To find the biaxial strain in the (0001) plane that brings the mean nearest-neighbour distance of Si2GeC (R3m) to 2.0850 Å, within a tolerance of 0.0020 Å, a sequence of PBEsol calculations was run with SIESTA 5.4.2. Because runs can be performed only at 0, +1.5, +3 and +4.5 %, the discussion that follows is confined to these settings.

A calculation at 0 % provides the starting value of 2.0515 Å. The result so far was too low, and since stretching a crystal usually moves its atoms apart, the next run used +1.5 %, which gave 2.0629 Å. Linear estimation from the two most recent results places the target near +4.4 %. The closest setting on offer is +4.5 %, where the result is 2.0864 Å. The result is therefore close enough to the target, and the search concluded after three runs.